Searching among crystals that contain gallium for a prescribed band gap

There are 9 crystals that contain gallium to choose from, and the aim is a band gap of 0.9 eV, within 0.1 eV. Each candidate's band gap is computed separately at the r2SCAN+D3(BJ) level in VASP. The calculations start from structures that had been relaxed with r2SCAN.

The following table lists the known mean atomic mass of all candidates.

```
candidate	structure	mean atomic mass (u)
MgZnGa2In2O8	Pm	41.91
Al5GaSb2As4	Cm	62.32
GaInSbAs	Cm	95.31
Ga3Cu2	P-3m1	67.25
Al2Ga3In5Sb10	Pm	102.74
Al2Ga2InAs5	Cm	68.28
GaIn2SbAs2	Imm2	95.16
Al3GaSb4	R3m	79.71
Ga3SbAs2	P2/m	80.13
```

The choice is guided by earlier results for crystals that contain gallium, in which the band gap is mostly smaller where the mean atomic mass is higher.

We begin with Al2Ga2InAs5, which gives 1.3 eV.

The next candidate, Al3GaSb4, has a higher mean atomic mass, namely 79.71 u, since the last result was too high. Its value is 0.9 eV.

This is the crystal that was sought, and the search ends after two runs.